## Finding a crystal with a given Debye temperature among crystals of three elements

PBEsol calculations in the unnamed plane-wave code, done one candidate at a time, are used to find which of 12 crystals of three elements has a Debye temperature within 10 K of 281 K. The table below gives the mean nearest-neighbour distance for each candidate, taken from earlier calculations.

| candidate | mean nearest-neighbour distance (Å) |
|---|---|
| Al3NiCu (P3m1) | 2.424 |
| La5As4P (Immm) | 3.030 |
| WMoB (P3m1) | 2.154 |
| NaAgCl2 (Pmmn) | 2.732 |
| VFeSb (half-Heusler) | 2.477 |
| MgSc3O (Pm-3m) | 2.405 |
| V6SnSb (Pm-3) | 2.475 |
| Mg2V2O7 (C2/m) | 1.776 |
| Ge3Sn2C (Imm2) | 2.227 |
| Cd2HgS3 (P3m1) | 2.527 |
| SrZnF4 (Cmc2_1) | 2.075 |
| AlCuAg2 (P3m1) | 2.624 |

Earlier results for crystals of three elements show that those with a larger mean nearest-neighbour distance mostly have a lower Debye temperature, and we use this to guide the choice.

We start with V6SnSb, which gives 404 K. This is too high, so we move to a crystal with a larger mean nearest-neighbour distance: NaAgCl2, with 2.732 Å. It gives 205 K. We next take AlCuAg2, whose mean nearest-neighbour distance of 2.624 Å is closest to the linear estimate of 2.634 Å from the last two results. It gives 287 K. The result is within the tolerance, so this is the crystal we were looking for.